# Finding the biaxial strain in the (0001) plane that gives MgI2 (CdI2 type) a chosen density

For MgI2 (CdI2 type), we look for the biaxial strain in the (0001) plane at which the density comes to 4.489 g/cm³, within 0.010 g/cm³. Each run is a calculation with PBE+D3(BJ) in VASP. Calculations are available only at the following settings: -1.2, 0, +1.2 and +2.4 %.

The search begins at 0 %, where the result is 4.600 g/cm³.

The value so far is too high. Since stretching a crystal usually lowers its density, the next setting should lie on the side this indicates, so we try +2.4 %. It gives 4.449 g/cm³.

The results at 0 % and +2.4 % enclose the target. We therefore run at +1.2 %, in between, and get 4.523 g/cm³.

No available setting meets the target. The neighbouring settings +1.2 % and +2.4 % give results on either side of 4.489 g/cm³, yet both fall outside the tolerance. The nearest is +1.2 %, with 4.523 g/cm³, and linear interpolation between the two places the target at about +1.8 %.